Calculations with LAK in VASP were used to determine the biaxial strain in the (111) plane at which the volume per atom of MgO (rock salt) reaches 9.110 Å³, within 0.030 Å³. No settings other than -3.6, -2.4, -1.2 and 0 % were considered in the calculations.

The first run, at 0 %, gives 9.283 Å³. The next run used −2.4 %, which gave 8.911 Å³. This setting was chosen on the side indicated by physics, since stretching a crystal usually gives it more volume and the preceding value was too high. A straight line through the last two runs reaches the target at about −1.1 %. The nearest available setting is −1.2 %, which gives 9.096 Å³. The target 9.110 Å³ is thereby reached within the tolerance, and no further runs were made.